## Searching crystals that contain cadmium for a wanted minimum direct gap

This entry records a search among 14 crystals that contain cadmium for a minimum direct gap of 2.05 eV, within 0.07 eV. I run PBE in GPAW 26.7.0 for one candidate at a time. I list the formation energy of each candidate here, as known from earlier calculations.

| candidate | structure | formation energy (eV/atom) |
|---|---|---|
| Mg3CdO4 | Cm | -2.188 |
| CdSbS2Br | C2/m | -0.551 |
| Zn5Cd3Se3S5 | Cm | -0.704 |
| Cd2SiSnN4 | Pc | -0.081 |
| Zn5Cd5Se8S2 | Cm | -0.661 |
| Zn5CdO6 | P3m1 | -1.326 |
| MgCdSn3Se5 | Cm | -0.574 |
| MgCdHg2Te4 | Pmm2 | -0.426 |
| Mg2Cd3Te4S | Cm | -0.681 |
| CsYCdSe3 | Cmcm | -1.388 |
| MgCd2Se3 | I-4m2 | -0.837 |
| Mg3CdO4 | C2/m | -2.205 |
| CdPb2Se3 | P-3m1 | -0.527 |
| Mg2Cd3TeSe4 | Cm | -0.818 |

Among crystals that contain cadmium, a higher formation energy has mostly gone with a smaller minimum direct gap in earlier results, so I let that guide which candidate to try. I start with Mg3CdO4 (C2/m), which gives 2.60 eV. That is too high, so I take a crystal with a higher formation energy: CsYCdSe3, with -1.388 eV/atom. It gives 2.09 eV. This is the crystal I was looking for.